The search covers 9 crystals of space group P4/mmm that contain tin, and ends when a candidate with an elastic constant C12 of 81 GPa, within 2 GPa, is found. Each PET-OMat-S calculation is done in UPET 0.3.1.

Each candidate's formation energy is already known from earlier work and is given in the table below.

```
candidate     formation energy (eV/atom)
CaHgSn2                           -0.388
CaZnSn2                           -0.329
FeCo2SnB                          -0.082
Zn2Ru4GeSn                        -0.013
CaCdSn2                           -0.387
Sn2Pb2TeSe2S                      -0.427
Ca2SnPCl3                         -1.644
InPd2Sn                           -0.439
CdSnTeS                           -0.277
```

In earlier results for crystals of space group P4/mmm that contain tin, those with a higher formation energy have mostly had a higher elastic constant C12. This trend, which holds for crystals of space group P4/mmm that contain tin, is used to guide the choice.

The first calculation, for Sn2Pb2TeSe2S, gives an elastic constant C12 of 49 GPa. Since this lies below the target, the next candidate is Zn2Ru4GeSn, with a higher formation energy of -0.013 eV/atom. It gives 137 GPa. On a linear estimate, the target corresponds to a formation energy near -0.276 eV/atom. Among the remaining crystals CdSnTeS is closest, at -0.277 eV/atom, and its result is 43 GPa. A linear estimate from the last two results points to a formation energy of roughly -0.170 eV/atom. The closest remaining candidate is FeCo2SnB, at -0.082 eV/atom, which gives 81 GPa. This crystal is therefore the one that was looked for, and no further candidates need checking.